**Screening of crystals that contain palladium by formation energy**

This entry records a search among 12 crystals that contain palladium for one with a formation energy of -0.27 eV/atom, to within 0.02 eV/atom. Candidates are calculated one after another using PBEsol in VASP 6.6.1. The candidates and their volume per atom, as obtained in earlier calculations, are as follows.

```
candidate,structure,volume per atom (Å³)
Mn2Ni4AuPd,Pmmm,12.34
Co2Ni2PdSi10,Imm2,13.26
CoAgPdSn,Pm,15.42
Ni6PdPt,Pmm2,11.60
MnCoPd2,C2/m,13.42
PdPtTe2,P2_1/m,22.24
Pd4Se5S3,R3,18.42
CuPd2Sn,Pmm2,15.14
Fe3Co3Ni3PdPt2,Pm,11.88
Fe2Co3Pd,P3m1,11.55
FeCoNiPd,P2/m,11.82
Pd2Bi2TeSe,P2_1,23.33
```

In earlier work on crystals that contain palladium, crystals with a larger volume per atom have mostly shown a lower formation energy. The next candidate is chosen with this in mind.

First, Ni6PdPt was calculated, giving 0.00 eV/atom.

Too high. Following the rule of thumb, Pd4Se5S3 was chosen next for its larger volume per atom of 18.42 Å³, and it gave -0.28 eV/atom.

This identifies the crystal in question, and no further candidates were examined.